Here's the question. At what pressure does the volume per atom of H4C9N2O (C2/m) reach 8.861 Å³, within 0.070 Å³? We answer it with HSE06+D3(BJ) calculations in the unnamed plane-wave code. We can't pick any setting we like. We can run at 0, 1, 2 and 4 GPa, and only there.

The first run is at 0 GPa, and it gives 9.766 Å³. Right now we are too high. Here is the physics: pressure lowers the volume per atom. That points to 2 GPa. The result is 8.839 Å³. That is close enough to 8.861 Å³. The search is done after two runs. For exactly 8.861 Å³, interpolation between the runs gives about 1.95 GPa.